Search over pressure for Al2PN (P-6m2). Goal: mean nearest-neighbour distance = 2.094 Å within 0.001 Å. Runs: LDA, SIESTA. Runs are available only at 0, 2, 4 and 6 GPa.

Initial setting 0 GPa, result 2.106 Å. Because pressure usually brings the atoms closer together, a value that is too high calls for a step toward 2 GPa. Run at 2 GPa: 2.100 Å. From a linear fit to the last two runs, target near 4.0 GPa. Closest setting 4 GPa gives 2.094 Å. The result is close enough to 2.094 Å. Search ends.

Run list, in order of execution:

| pressure (GPa) | mean nearest-neighbour distance (Å) |
|---|---|
| 0 | 2.106 |
| 2 | 2.100 |
| 4 | 2.094 |